We search 11 crystals of space group P-62m for a volume per atom of 15.1 Å³, allowing a deviation of 0.3 Å³. The calculations, one candidate at a time, use SevenNet-0 in SevenNet 0.13.0.

To guide the choice, the table below lists the mean atomic mass of each candidate, which is already known.

```
candidate	mean atomic mass (u)
FeCo2MoP2	55.3
Hf2P	129.3
Hf5Cd	167.5
NbN	53.5
Pd6Si2Ge	85.3
TiO	31.9
Ta9Co2S6	114.0
Zr3Co3Si2Ge	64.4
Co2Rh3Ru7	94.5
Mn2As	61.6
TaNb5C6	59.8
```

Earlier results for crystals of space group P-62m show that those with a higher mean atomic mass mostly have a larger volume per atom, and we use this to guide the choice of candidates. Our first choice is Hf2P. Its volume per atom is 18.0 Å³. The result lies above the target. Following the rule of thumb, we pick a crystal whose mean atomic mass is lower, namely Pd6Si2Ge (85.3 u), and obtain 15.0 Å³. That makes this crystal the one sought, and no further candidates need to be checked.